At what pressure does the volume per atom of Nb2VN3 (Immm) come to 10.231 Å³, within a tolerance of 0.010 Å³? Calculations with PET-OMat-S in UPET are used to find out. Calculations for this entry are available only at 0, 1.5, 3 and 4.5 GPa.

Starting at 0 GPa, the calculation gives 10.372 Å³. Given that pressure lowers the volume per atom, a result that is too high calls for a move toward 1.5 GPa. The run there gives 10.315 Å³.

Still short of the target after a step in the right direction, the next run goes on to 3 GPa and gives 10.260 Å³. The direction is right but the distance too short. At 4.5 GPa, further along, the value comes out at 10.207 Å³. Between the neighbouring settings 3 GPa and 4.5 GPa the result passes the target of 10.231 Å³, but neither of them lands within the tolerance. The best available is 4.5 GPa, which gives 10.207 Å³, and a straight line drawn between the two results meets the target at about 3.8 GPa.